The strain along [1-100] under uniaxial stress required for WMo2C3 (P-6m2) to have a volume per atom of 10.132 Å³, within a tolerance of 0.010 Å³, is found through a series of PBEsol calculations in GPAW. Calculations are available only at the settings -2, -1, 0, +1 and +2 %.

The search begins at 0 %, where the result is 10.189 Å³. Physical reasoning fixes the next step. The present value is too high, and stretching a crystal usually gives it more volume, so the search continues with -2 %, giving 10.075 Å³. A linear estimate from the last two results places the target near -1.0 %. The closest setting available, -1 %, yields 10.131 Å³. The target of 10.132 Å³ is thereby met within the tolerance, and the search ends after three runs.